The target is a mean nearest-neighbour distance of 2.63 Å, within 0.05 Å, among 14 crystals that contain tin. Each candidate is calculated in turn with PBE, using VASP.

Known values of mean atomic mass for all candidates are listed below.

| candidate | mean atomic mass (u) |
|---|---|
| Si2GeSnO8 (Pmmm) | 31 |
| V4Co4SiSn3 (P-43m) | 69 |
| GeSn (P3m1) | 96 |
| CaMg2Sn2S5 (I4/mmm) | 49 |
| TiSn2O6 (C222) | 42 |
| AuSn (P3m1) | 158 |
| Na4Zn2GeSnO8 (P-1) | 34 |
| Sn4Te2SeS (P2/m) | 105 |
| KLuSn2O6 (Amm2) | 55 |
| Sn2TeSe (P-6m2) | 111 |
| Si4Ge5Sn2C (Cm) | 60 |
| Si2Sn (P3m1) | 58 |
| Sr2HfSnO6 (P4/m) | 57 |
| CdSnO2 (P4/mmm) | 66 |

Among crystals that contain tin, a higher mean atomic mass has mostly gone with a larger mean nearest-neighbour distance in earlier results, and the search uses this to choose.

1. A first calculation, for AuSn, yields 2.89 Å.
2. With the result too high, Sn2TeSe is chosen for its lower mean atomic mass of 111 u. It returns 3.11 Å.
3. With Sn2TeSe, the result moves the wrong way, which shows that mean atomic mass alone does not decide the outcome. Since the result exceeds the target, V4Co4SiSn3 follows, its mean atomic mass being lower at 69 u. The result is 2.44 Å.
4. With the result too low, GeSn is chosen for its higher mean atomic mass of 96 u. It returns 2.64 Å.

This crystal matches the target of 2.63 Å and is the one that was looked for. The search ends after four runs.